## Which pressure gives the target volume per atom for BaTe (rock salt)

The question was at which pressure the volume per atom of BaTe (rock salt) reached 39.9 Å³, within 0.2 Å³. I answered it with calculations using PBE+D4 in CP2K. The set of settings open to calculation was 0, 1, 2 and 3 GPa, and nothing else.

Starting at 0 GPa, I got 42.5 Å³. Since pressure lowers the volume per atom and the current value was too high, the next run went to 2 GPa. That run gave 40.4 Å³. The result had moved toward the target without reaching it, so I pushed on to 3 GPa and got 39.5 Å³. In the end there was no suitable setting. The target of 39.9 Å³ fell between the results of 2 GPa and 3 GPa, adjacent settings whose values both lay outside the tolerance. The nearer one was 3 GPa, with 39.5 Å³, and a linear estimate placed the target near 2.6 GPa.